A target mean nearest-neighbour distance among crystals of four elements

Target: a mean nearest-neighbour distance of 2.642 Å, within 0.030 Å, among 11 crystals of four elements. Candidates are computed one by one using PBEsol in VASP. The known mean atomic mass of each candidate:

\begin{tabular}{lrr}
\hline
candidate & structure & mean atomic mass (u) \\
\hline
Rb2CdSe2O6 & R-3m & 48.84 \\
Ba4BiPO & I4mm & 115.04 \\
Y2ScAl3N6 & P3m1 & 32.31 \\
Mg3ZnW4N8 & C2/m & 61.61 \\
MgSc4ZnS8 & F-43m & 37.57 \\
Ba2ZrNbO6 & P4/mmm & 55.48 \\
In2CoNiBi2 & R3m & 127.54 \\
La2TiPtS6 & Fm-3m & 71.31 \\
CeCuPbO4 & I4mm & 67.84 \\
Rb2LiRhCl6 & P-3m1 & 49.35 \\
ScHg2Se3F & P-6m2 & 100.29 \\
\hline
\end{tabular}

Earlier results for crystals of four elements show that those with a higher mean atomic mass mostly have a larger mean nearest-neighbour distance, which guides the choice. The first candidate is Rb2LiRhCl6, with a mean nearest-neighbour distance of 2.564 Å. Below the target, hence Ba2ZrNbO6 next, whose mean atomic mass of 55.48 u is higher. Result: 2.223 Å. The result for Ba2ZrNbO6 moved away from the target, against the rule of thumb, so the mean atomic mass is not all that counts. The search continues. Since the value is too low, we pick Ba4BiPO with its higher mean atomic mass (115.04 u) and obtain 2.863 Å. From a straight line through the last two points, the mean atomic mass should be near 94.47 u. We choose ScHg2Se3F, with 100.29 u, and obtain 2.647 Å. The result is within tolerance, so this is the crystal sought, and the search ends after four runs.